Finding a crystal with a set onset of strong absorption among crystals that contain tin

Among 10 crystals that contain tin, we look for one with an onset of strong absorption of 3.800 eV, to within 0.200 eV. Calculations use r2SCAN in VASP, one candidate per run.

For each candidate, the minimum direct gap from earlier calculations is listed here.

```
candidate                  minimum direct gap (eV)
Ca6SiSnO2 (P4/mmm)                            0.15
Sr2ZrSnO6 (P4/mmm)                            3.75
SiSn6O8 (F-43m)                               2.04
SrSnO3 (Imma)                                 2.54
Ba2SnO4 (I4/mmm)                              3.76
Ca3SnO (Pm-3m)                                0.15
ZnSnP2 (I-42d)                                1.27
GeSnO3 (cubic perovskite)                     2.74
MgSn2SeS2 (I4/mmm)                            0.96
Si5SnN8 (Pm)                                  3.72
```

For crystals that contain tin, earlier results show that the onset of strong absorption is mostly higher where the minimum direct gap is larger. We let this guide the search. The first candidate is Sr2ZrSnO6, with an onset of strong absorption of 5.108 eV. The value is above the target. A smaller minimum direct gap is therefore sought, and GeSnO3 (2.74 eV) is calculated next, giving 3.262 eV. The result is below the target, which points to a crystal with a larger minimum direct gap. For Si5SnN8, with a minimum direct gap of 3.72 eV, the value obtained is 4.861 eV. The search comes up empty this time. Every result so far, together with the rule we followed, points to a minimum direct gap between 2.74 eV and 3.72 eV for the wanted crystal. Yet no untried candidate has a value in that window. GeSnO3 came closest, with 3.262 eV.